The target is a mean nearest-neighbour distance of 2.526 Å for WSe2 (P6_3/mmc), with a tolerance of 0.001 Å. We vary the pressure and compute each setting with rev-vdW-DF2 in VASP 6.6.1. Runs are possible only at 0, 2, 4 and 6 GPa, and the search therefore stays within this set.

The first run, at 4 GPa, gives 2.532 Å. The current value is too high. Since pressure usually brings the atoms closer together, the search moves to 6 GPa, which gives 2.526 Å. The value falls within the tolerance. We stop the search.